Target: a lattice parameter a of 4.418 Å (tolerance 0.006 Å) for SnPbTeS (P4/mmm), adjusted through the pressure. Method: PW91, Quantum ESPRESSO. Within this data set, the setting takes the values 0, 1, 2 and 3 GPa only.

A first run was made at 0 GPa. It gives 4.438 Å.

Because pressure usually shortens the lattice parameters and the present value is too high, setting 1 GPa was taken next. It gave 4.406 Å. The results at the neighbouring settings 0 GPa and 1 GPa enclose the target of 4.418 Å, and both miss it by more than the tolerance. The closest value, 4.406 Å, belongs to 1 GPa. Linear interpolation places the target near 0.6 GPa.